# Matching a set volume per atom within a group of crystals that contain aluminium

Calculations with SevenNet-l3i5 in SevenNet search 8 crystals that contain aluminium for a volume per atom of 15.309 Å³, within 0.200 Å³. One candidate is calculated at a time. The mean atomic mass of each candidate is already known. It is listed below.

| candidate | structure | mean atomic mass (u) |
|---|---|---|
| ScAlO3 | Imma | 24.0 |
| ScAlInN3 | Imm2 | 38.1 |
| Zr3AlC2 | P6_3/mmc | 54.1 |
| Be5Al4Fe2 | C2/m | 24.1 |
| TaAl2Ni | I-4m2 | 73.4 |
| AlFe3O6 | R3 | 29.1 |
| Al2InN3 | Cmc2_1 | 35.1 |
| Al5GaP6 | P3m1 | 32.5 |

Among crystals that contain aluminium, a higher mean atomic mass mostly goes with a larger volume per atom, according to earlier results. The search made use of this. The first calculation, for ScAlO3, gives 9.775 Å³. The value is too low. The search moves to a higher mean atomic mass. Zr3AlC2, with 54.1 u, gives 16.100 Å³. The result is above the target. So the next candidate has a lower mean atomic mass: ScAlInN3, at 38.1 u. It gives 11.093 Å³. Of the values computed in three runs, the one for Zr3AlC2 (16.100 Å³) came closest. By those results and the search rule, the wanted crystal should have a mean atomic mass between 38.1 u and 54.1 u. No untried candidate falls there, so the search ends without a result.